## The elastic constant C12 of crystals that contain potassium and the choice of a candidate

Among 13 crystals that contain potassium, one with an elastic constant C12 of 29.50 GPa to within 3.00 GPa is sought. Each candidate in turn is calculated with r2SCAN in the unnamed plane-wave code.

Earlier calculations give the formation energy of each candidate, as listed below.

```json
[
  {"candidate": "K2ZnCdP2 (P-6m2)", "formation energy (eV/atom)": -0.4990},
  {"candidate": "Rb2KNb3O9 (P3m1)", "formation energy (eV/atom)": -2.7253},
  {"candidate": "K2ZnCdSb2 (P-6m2)", "formation energy (eV/atom)": -0.4941},
  {"candidate": "KLaZr2O6 (P4/mmm)", "formation energy (eV/atom)": -3.4830},
  {"candidate": "KMgBi (P4/nmm)", "formation energy (eV/atom)": -0.6256},
  {"candidate": "KNaAl2Te4 (I422)", "formation energy (eV/atom)": -0.8885},
  {"candidate": "Rb2KTa2NbO9 (P3m1)", "formation energy (eV/atom)": -2.8139},
  {"candidate": "KNaTa2O6 (P4/mmm)", "formation energy (eV/atom)": -2.8993},
  {"candidate": "KLaHf2Se6 (P4/mmm)", "formation energy (eV/atom)": -1.5820},
  {"candidate": "KSnSb (P6_3mc)", "formation energy (eV/atom)": -0.4320},
  {"candidate": "K2InAgCl6 (Fm-3m)", "formation energy (eV/atom)": -1.5956},
  {"candidate": "K2TaVO6 (Fm-3m)", "formation energy (eV/atom)": -2.6094},
  {"candidate": "ThK2F6 (P-62m)", "formation energy (eV/atom)": -3.8950}
]
```

The choice of candidates rests on earlier results for crystals that contain potassium: in these, a higher formation energy usually comes with a lower elastic constant C12.

The search starts with KMgBi, which gives 6.69 GPa. The result is too low. The next candidate therefore has a lower formation energy: KLaHf2Se6, at -1.5820 eV/atom, which gives 30.29 GPa. The result agrees with 29.50 GPa within the tolerance, which identifies this crystal as the one sought.